The mean nearest-neighbour distance of Au5Sn (R32) is to be brought to 2.86 Å, within 0.01 Å, by adjusting the pressure. Each setting is calculated with r2SCAN using the unnamed code. Calculations are available only at the following settings: 0, 5, 10, 15 and 20 GPa.

Starting at 5 GPa, the result is 2.90 Å. As the result to date is too high, and because pressure usually brings the atoms closer together, the search moves to 10 GPa. This gives 2.88 Å. On a straight line through the two latest runs, the target falls at about 15.0 GPa. At 15 GPa, the nearest setting, the value is 2.86 Å. This is within the tolerance, and the search ends after three runs.